## Determination of the strain along [001] under uniaxial stress at which FeSn2 (I4/mcm) attains a specified maximum atomic spin moment

The maximum atomic spin moment of FeSn2 (I4/mcm) is to be brought to 1.629 μB, within 0.005 μB, by adjusting the strain along [001] under uniaxial stress. Each run is a PBEsol calculation in VASP. Results can be obtained at -2, -1, 0, +1 and +2 % and at no other setting.

A first run at 0 % gives 1.658 μB. With the value too high and only one run available, the direction is unknown, and a second run at -1 % returns 1.632 μB. The setting -1 % gives 1.632 μB, which meets the target. In all, two runs were needed.